**Which of the crystals of space group P1 has the wanted Young's modulus**

The task is to find, among 15 crystals of space group P1, one with a Young's modulus of 107.0 GPa, give or take 7.0 GPa. Each candidate is calculated in turn with MACE-MPA-0 in MACE. Each candidate's volume per atom is already known from past calculations. The table gathers them in one place.

```
candidate,volume per atom (Å³)
Mg2Zn5CdO8,12.84
Si22SnC,20.06
SiGeC2O8,12.94
TiSiSnO6,16.82
Sc2Al3InN6,12.59
AlInP6O18,13.07
Mg3ZnCd4O8,14.43
Si14Ge4SnC,20.47
NiPd5Sn8,20.76
ZnCd3Si2Ge2O12,9.92
AlCd2AgTe4,34.50
ScAl3Ga4O12,10.76
Ru3OsGeSn3,16.68
Al5Sb3AsP,26.25
CoCuAgRh,13.98
```

In earlier results for crystals of space group P1, those with a larger volume per atom mostly had a lower Young's modulus. This rule shapes which candidate comes next. The first candidate is Si14Ge4SnC. Its Young's modulus comes out at 97.5 GPa. The result falls short. We turn to a crystal with a smaller volume per atom: Si22SnC, at 20.06 Å³. Its result is 110.8 GPa. The result falls within the tolerance. This is the crystal the search set out to find.